## Setting the volume per atom of LiH2ClO (Cmcm): a search over share of Cl replaced by Br

The question is which share of Cl replaced by Br brings the volume per atom of LiH2ClO (Cmcm) to 12.28 Å³, within 0.08 Å³. Calculations with PBEsol in VASP answer it. Runs are available only at 0, 25, 50, 75 and 100 %.

Starting at 0 %, the calculation gives 10.72 Å³. The first run used the setting at one end of the range, and its value came out too low. That leaves only the settings on one side, so 50 % is tried next. It gives 11.49 Å³.

The value moved toward the target without reaching it, so the next run goes further, to 100 %. It gives 12.23 Å³. The target was 12.28 Å³. This result is within tolerance, and the search stops here.